**On the pressure required for a prescribed maximum atomic spin moment of TiCoGe (P-62m)**

Using VASP at the MS2 level, we search for the pressure at which the maximum atomic spin moment of TiCoGe (P-62m) equals 0.868 μB within 0.006 μB. All calculations were performed on structures previously relaxed at the r2SCAN level. The available runs are restricted to settings of 0, 2.5, 5 and 10 GPa.

The first run, at 0 GPa, gives 0.918 μB. A result that is too high at the outermost setting leaves only one direction open. The subsequent run therefore used 2.5 GPa, for which the value was 0.881 μB. The change was in the correct direction yet insufficient. Continuing to 5 GPa yields 0.865 μB. This falls within the tolerance, and the search is accordingly concluded. Between the runs, a value of exactly 0.868 μB is expected near 4.53 GPa.